The question is which of 12 crystals of space group P3m1 has an elastic constant C11 of 69.90 GPa, within 6.00 GPa. The elastic constant C11 is calculated with GFN1-xTB in tblite, one candidate at a time.

Earlier calculations already give the mean nearest-neighbour distance of every candidate. They are listed below.

| candidate | mean nearest-neighbour distance (Å) |
|---|---|
| Al4Ga2As5P | 2.420 |
| Si7Ge2Sn7 | 2.548 |
| AlB5As2P4 | 1.966 |
| GaAl3As4 | 2.426 |
| AlGaInAs3 | 2.476 |
| SiGe11 | 2.497 |
| Ga2In3AsN6 | 2.071 |
| Al3BAs2P2 | 2.255 |
| AlB3AsP3 | 2.059 |
| Al2InP3 | 2.424 |
| Si5SnC6 | 1.934 |
| Al4Ga2As5N | 2.312 |

Earlier results for crystals of space group P3m1 point to a rule that holds for most of them: a larger mean nearest-neighbour distance goes with a lower elastic constant C11. The candidates were picked on that basis. SiGe11 comes first. The calculation gives 120.91 GPa. The value is too high, so a larger mean nearest-neighbour distance is needed. Si7Ge2Sn7, at 2.548 Å, gives 72.37 GPa. So this crystal is the one that was wanted, and no further candidates need to be checked.